At which pressure does the band gap of AlGaBN3 (P3m1) come to 3.187 eV, within 0.009 eV? This was determined from PBEsol calculations in CP2K. All calculations were performed on structures relaxed beforehand with PBE. Within this study, runs can be made at 0, 1.5, 3, 4.5 and 6 GPa and at no other setting.

We started at 1.5 GPa, which gives 3.138 eV. A second run at 0 GPa, made because the first value was too low and the direction not yet known, yields 3.092 eV. A straight line through the last two runs reaches the target at about 3.1 GPa. The nearest available setting, 3 GPa, gives 3.182 eV. This lies within the tolerance, and the search for 3.187 eV ended after three runs.